Looking through sheets that contain aluminium for a given ionisation energy

Goal: an ionisation energy of 6.006 eV, within 0.040 eV, among 8 sheets that contain aluminium. The ionisation energy comes from PBE0@PBE calculations in GPAW, one candidate at a time. Structural relaxation was done beforehand with PBEsol.

The following table shows the band gap of the candidates, as obtained in earlier calculations.

\begin{tabular}{lr}
\hline
candidate & band gap (eV) \\
\hline
AlBN2 & 5.3 \\
AlBAs2 & 2.9 \\
Al6Se5S & 3.4 \\
AlBSb2 & 2.0 \\
AlBP2 & 3.0 \\
AlN & 4.8 \\
NaAlI4 & 3.4 \\
Al4Ga2Se5S & 3.6 \\
\hline
\end{tabular}

For sheets that contain aluminium, those whose band gap is larger have mostly had an ionisation energy that is higher as well, according to earlier results. That guides which candidate comes next.

The first candidate is NaAlI4, and its ionisation energy comes out as 6.891 eV. That is too high, so the next candidate should have a smaller band gap: AlBSb2, with 2.0 eV. It gives 5.390 eV. A straight line through the last two results puts the target at a band gap of about 2.6 eV. Of those left, AlBAs2 comes nearest (2.9 eV). It gives 5.792 eV. The result is below the target. I turn to a crystal with a larger band gap, AlBP2 (3.0 eV), which gives 5.981 eV. So this is the crystal that fits the target of 6.006 eV. The search ends after four runs.